### Tuning the density of MgZn2Te3 (P3m1) by varying the biaxial strain in the (11-20) plane

The task is to find the biaxial strain in the (11-20) plane at which MgZn2Te3 (P3m1) has a density of 5.02 g/cm³, within 0.01 g/cm³. For this, calculations are made with r2SCAN in VASP 6.6.1. The choice of settings is limited, since a run can be set up only at -1.6, -0.8, 0, +0.8 and +1.6 %.

First, the calculation is run at 0 %, giving 4.92 g/cm³. So far the result is too low. It is known that stretching a crystal usually lowers its density. Accordingly, -0.8 % is tried next, and 4.97 g/cm³ is obtained. A linear estimate from the last two runs puts the target at about -1.60 %. Since the nearest setting that can be used is -1.6 %, the next run is made there. It gives 5.02 g/cm³. The result is close enough to the target, 5.02 g/cm³, and no further runs are needed. In total, three runs were made.